Tuning the density of states near the Fermi level of FeNi (C2/m) by thickness of a film with (100) faces

This search varies the thickness of a film with (100) faces for FeNi (C2/m). The target is a density of states near the Fermi level of 1.07 states/eV per atom, give or take 0.01 states/eV per atom. The calculations use PBE in Quantum ESPRESSO. We can run at 4.1, 8.2, 12.3 and 16.4 Å. No other settings are possible.

The search begins with a run at 16.4 Å, which gives 0.98 states/eV per atom. The first run sat at the edge of the available settings. Its value came out too low. All remaining candidates lie on one side, and 12.3 Å is next. It yields 1.02 states/eV per atom. The last change was in the right direction. It was too small, so 8.2 Å comes next. It yields 1.07 states/eV per atom. This falls within the tolerance of the target value, 1.07 states/eV per atom. The search ends after three runs.